# Volume per atom of ScAg (CsCl type) as a function of biaxial strain in the (001) plane

Below, the biaxial strain in the (001) plane is varied for ScAg (CsCl type) until its volume per atom lies within 0.010 Å³ of 19.211 Å³. The calculations were done in SIESTA with PBEsol. Keep in mind that runs exist for -1, -0.5, 0, +0.5 and +1 % only.

The search begins with a run at 0 %. The result is 19.144 Å³. Given that the value is too low and that stretching a crystal usually gives it more volume, the appropriate next setting is +1 %. It yields 19.265 Å³. Drawing a straight line through the last two results, we expect the target at about +0.55 %. The run at +0.5 %, the nearest setting we can use, gives 19.205 Å³. The target is reached at +0.5 %, where the value is 19.205 Å³. That took three runs altogether.